Which of 11 crystals that contain sulfur has a minimum direct gap of 3.6 eV, within 0.1 eV? The minimum direct gap is calculated with r2SCAN in GPAW 26.7.0, one candidate at a time. These calculations start from structures already relaxed with PBEsol. Already known for all candidates is the mean atomic mass, listed here:

| candidate | structure | mean atomic mass (u) |
|---|---|---|
| ZnHgSeS | P3m1 | 94 |
| RbInS2 | I-42d | 66 |
| GeSnS2 | Pm | 64 |
| Sn6SeS5 | Amm2 | 79 |
| PdPtSe2S2 | P2_1/c | 87 |
| Tl2SnAs2S6 | P-3 | 79 |
| AlGaAg2S4 | I-4 | 55 |
| Cd3Te2S | I-4m2 | 104 |
| AlGaIn2S5O | Cm | 50 |
| MgPbS2 | R-3m | 74 |
| LiGaS2 | Pna2_1 | 35 |

For crystals that contain sulfur, mean atomic mass and minimum direct gap mostly move in opposite directions in earlier results. A higher mean atomic mass thus points to a smaller minimum direct gap. This rule is limited to crystals that contain sulfur.

The search begins with GeSnS2. The result is 1.0 eV. Since the result is too low, the next choice is LiGaS2, with a lower mean atomic mass of 35 u. The calculation gives 3.6 eV. This crystal meets the target. No further candidates are needed.